# Young's modulus of crystals of four elements: locating a target value

Among 11 crystals of four elements, we look for one with a Young's modulus of 55.4 GPa, to within 10.0 GPa. Candidates are calculated one after another with PET-MAD-S 1.6+D3(BJ) in UPET. Previous calculations provide the mean nearest-neighbour distance of all candidates. They are collected in the following table.

| candidate | mean nearest-neighbour distance (Å) |
|---|---|
| Ga2CuAgSe4 (I-4) | 2.4384 |
| AlGa2InSe4 (P3m1) | 2.4982 |
| Al2Ga3InN6 (P1) | 1.9173 |
| Sr2NbInN4 (C2/m) | 2.2761 |
| AlGaIn2P4 (Pmm2) | 2.4120 |
| In6TeSe2S3 (Cm) | 2.6034 |
| AlB5PN5 (Cm) | 1.5154 |
| TiSi4GeN8 (F-43m) | 1.8751 |
| Cs2Pb2Br5Cl (I4/mmm) | 3.1459 |
| Li2VBiO6 (R3) | 1.8796 |
| Sc4AlGaN6 (Pmmn) | 2.1312 |

For crystals of four elements, earlier results indicate that the Young's modulus is mostly lower where the mean nearest-neighbour distance is larger. The choice of candidates follows this trend.

In6TeSe2S3 is calculated first and gives 39.0 GPa. The last result is too low, so the next candidate has a smaller mean nearest-neighbour distance: AlGa2InSe4, with 2.4982 Å. It gives 49.5 GPa. The tolerance is met, and the search ends with this crystal.